## Selecting from crystals of space group P-3m1 by minimum direct gap

We searched 13 crystals of space group P-3m1 for one with a minimum direct gap of 4.0 eV, to within 0.2 eV. Candidates were calculated one after the other with mBJ in VASP 6.6.1. The geometries entering these calculations come from a prior relaxation with PBE. We list below the mean atomic mass of all candidates, which is known beforehand.

```
candidate,mean atomic mass (u)
YSc2N3,37
Ga2InN3,49
Sc2O3,28
HfTi2Pb3O9,69
LaYSc2O6,41
SiGeO4,27
Ti2SnPb3O9,65
ZrTi2Pb3O9,64
AlGaCu2O4,36
Ga2O3,37
CdSn2S3,74
Mg2ZnO3,27
LuYAl2O6,41
```

The choice is guided by earlier results for crystals of space group P-3m1: those with a higher mean atomic mass mostly have a smaller minimum direct gap. The first candidate is Sc2O3, whose minimum direct gap comes out as 4.9 eV. Too high a value calls for a higher mean atomic mass. The next candidate is YSc2N3, at 37 u, and it gives 1.6 eV. The value lies below the target. A crystal with a lower mean atomic mass is therefore next: AlGaCu2O4, whose mean atomic mass is 36 u. It gives 2.7 eV. After three runs, the search was stopped without a match. Read together with the selection rule, the computed values point to a mean atomic mass between 28 u and 36 u, but none of the remaining candidates lies in that range. Of all results, that of Sc2O3 came closest, at 4.9 eV.